Screening of crystals of space group P3m1 for maximum zone-centre phonon frequency without LO shift

The objective is to find, among 8 crystals of space group P3m1, a crystal whose maximum zone-centre phonon frequency without LO shift is 500.52 cm⁻¹ within 9.00 cm⁻¹. Each candidate is calculated separately with r2SCAN in the unnamed plane-wave code.

For each candidate, the bulk modulus is already known from previous calculations and is listed below.

| candidate | bulk modulus (GPa) |
|---|---|
| NbMoSi | 175.10 |
| TiMoN | 247.01 |
| YScInN3 | 186.24 |
| HfWC | 249.36 |
| ZrWN | 245.27 |
| ZnBeTeSe | 61.71 |
| Ga6Sb3As2P | 61.20 |
| GaInN2 | 160.12 |

The selection relies on a trend seen in earlier results for crystals of space group P3m1: those with a higher bulk modulus mostly have a higher maximum zone-centre phonon frequency without LO shift.

For GaInN2, the first candidate, the calculated maximum zone-centre phonon frequency without LO shift is 662.79 cm⁻¹.

Since the result exceeds the target, the next candidate should have a lower bulk modulus. This is Ga6Sb3As2P (61.20 GPa), which gives 348.96 cm⁻¹.

Since the result falls short of the target, the next candidate should have a higher bulk modulus. This is ZnBeTeSe (61.71 GPa), which gives 500.35 cm⁻¹.

The search is therefore complete, with this crystal as the result after three runs.